Among 13 single layers, which one has an electron affinity of 4.123 eV (within 0.090 eV)? We compute candidates singly with r2SCAN+D3(BJ)-ATM in the unnamed plane-wave code. Earlier calculations give the band gap of each candidate, as the following table lists.

| candidate | band gap (eV) |
|---|---|
| ZnH2O2 | 2.94 |
| Sn2O3 | 2.42 |
| ZrS3 | 1.51 |
| AlHS2 | 2.41 |
| WMoSe4 | 1.59 |
| ZrHfSn2S8 | 1.67 |
| LuYCl6 | 5.64 |
| Li3AlGa2S6 | 3.24 |
| ZrHfS4 | 1.54 |
| NbBr2O | 1.14 |
| MoSeS | 1.68 |
| SnSe2 | 1.12 |
| CaBiS2F | 1.00 |

To choose candidates, we use a trend from earlier results: among single layers, a larger band gap mostly comes with a smaller electron affinity.

The first candidate is ZrHfSn2S8, and its electron affinity comes out as 5.259 eV.

The value lies above the target, so the next candidate has a larger band gap: Li3AlGa2S6 at 3.24 eV, giving 4.064 eV.

That matches the target 4.123 eV within the tolerance, and the search stops at this crystal after two runs.